**Finding a crystal with a given basal-plane phonon-limited resistivity at 300 K among crystals of two elements**

The question was which of 11 crystals of two elements reaches a basal-plane phonon-limited resistivity at 300 K of 45 μΩ cm within 2 μΩ cm, and we answered it by calculating one candidate at a time with PBEsol in the unnamed plane-wave code. Earlier calculations provide the Drude plasma energy for the candidates, as summarised in the table.

| candidate | structure | Drude plasma energy (eV) |
|---|---|---|
| ScHf5 | P-62m | 3.35 |
| AuPt | R-3m | 6.91 |
| PtRh3 | I4/mmm | 8.96 |
| OsO2 | rutile | 3.43 |
| TiS | P4/nmm | 5.23 |
| Ti2O | CdI2 type | 3.63 |
| VSb2 | I4/mcm | 3.23 |
| Ti2N | rutile | 3.93 |
| Ta3Pd2 | I4/mmm | 5.12 |
| IrRu | WC type | 8.12 |
| AlCu3 | P4/mmm | 8.78 |

Earlier results for crystals of two elements show that those with a higher Drude plasma energy mostly have a lower basal-plane phonon-limited resistivity at 300 K, which guides the choice among these candidates.

1. The first candidate is AuPt, whose basal-plane phonon-limited resistivity at 300 K comes out as 4 μΩ cm.
2. The value is below the target, and the next candidate therefore has a lower Drude plasma energy. For VSb2, with 3.23 eV, the result is 65 μΩ cm.
3. The last two results, taken on a straight line, call for a Drude plasma energy near 4.44 eV, and the best match remaining, Ti2N with 3.93 eV, gives 32 μΩ cm.
4. A straight line through the last two results puts the target at a Drude plasma energy of about 3.65 eV. Of the remaining candidates, Ti2O (3.63 eV) comes nearest, and it gives 34 μΩ cm.
5. This is too low, so we turned to a crystal with a lower Drude plasma energy: ScHf5, whose Drude plasma energy is 3.35 eV, gives 35 μΩ cm.

Taken together, the results so far and the rule guiding the search place the wanted crystal at a Drude plasma energy between 3.23 eV and 3.35 eV, but none of the remaining untried candidates falls in that range. The closest result was that of ScHf5, at 35 μΩ cm, so the search ends here after five runs without a match.